For Fe3Co2Ni7 (Pmmm), I determine with MACE-MPA-0 calculations in MACE the biaxial strain in the (001) plane at which the density comes to 8.766 g/cm³ within 0.010 g/cm³. Calculations were feasible at -3, -2, -1 and 0 % and at no other setting.

At 0 %, the first calculation yields 8.600 g/cm³.

At this point my result was too low. It is known that stretching a crystal usually lowers its density, so the next setting I chose was -1 %, and it yielded 8.680 g/cm³.

Drawing a straight line through the two most recent results, I place the target at about -2.1 %. The calculation at -2 %, the closest setting available, yields 8.764 g/cm³.

This is close enough to 8.766 g/cm³ to meet the tolerance, and I stopped there.